Goal: find the biaxial strain in the (0001) plane that brings the mean nearest-neighbour distance of Sc4AlN5 (R-3m) to 2.1656 Å, give or take 0.0030 Å. Method: PBEsol, code: Quantum ESPRESSO. Calculations can be done at -2.4, -1.2, 0, +1.2 and +2.4 %, and at no other setting.

Starting point: 0 %, which gives 2.1853 Å. The current result is too high. It helps to recall that stretching a crystal usually moves its atoms apart. Following that, we moved to -1.2 %, with a result of 2.1711 Å. The value moved toward the target but did not reach it, so we push on to -2.4 %. The result is 2.1571 Å. The search ends without a match. The target of 2.1656 Å lies between the results for -2.4 % and -1.2 %, which are neighbouring settings, but neither result is within the tolerance. The closer one is -1.2 %, with 2.1711 Å. A straight line between the two results reaches the target at about -1.7 %.